**Selection by elastic constant C33 from crystals of space group P-6m2**

The task in this entry is to find, among 9 crystals of space group P-6m2, one whose elastic constant C33 is 475.4 GPa within 20.0 GPa. Each candidate is calculated separately with SevenNet-0 in SevenNet.

For each candidate, the table gives its mean nearest-neighbour distance from earlier calculations.

| candidate | mean nearest-neighbour distance (Å) |
|---|---|
| Na6BiSb | 3.154 |
| Hf3MoN4 | 2.229 |
| Zr3MoN4 | 2.262 |
| Zr3Hf4Al | 3.099 |
| Na6BiP | 2.986 |
| Na6BiAs | 3.044 |
| Mg2ZnCuO4 | 2.043 |
| Cr6GaBi | 2.471 |
| Ag2BiSb | 2.873 |

I choose candidates with the help of earlier results for crystals of space group P-6m2: in these, the mean nearest-neighbour distance and the elastic constant C33 mostly move in opposite directions, so a larger mean nearest-neighbour distance points to a lower elastic constant C33.

1. Zr3Hf4Al comes first and gives 105.7 GPa.
2. The result stays under the target, so the next candidate should have a smaller mean nearest-neighbour distance. For Hf3MoN4, with 2.229 Å, I get 487.7 GPa.

The search is complete after two runs, since this is the crystal sought.